Pressure and the volume per atom of AlInSbAs (R3m)

The search described here concerns the pressure at which the volume per atom of AlInSbAs (R3m) attains 29.237 Å³, allowing a deviation of 0.060 Å³. It relies on calculations with PBE, run in VASP. Results can be obtained at 0, 0.5, 1 and 2 GPa, and at no other settings.

The search begins at 0 GPa, where the result is 29.847 Å³. It is known that pressure lowers the volume per atom. As the value at this stage is too high, the search proceeds to 0.5 GPa, which gives 29.545 Å³. A straight line fitted to the last two values meets the target at approximately 1.01 GPa. The run at 1 GPa, the setting closest to this estimate, returns 29.258 Å³. This value lies within the tolerance, and the search concludes.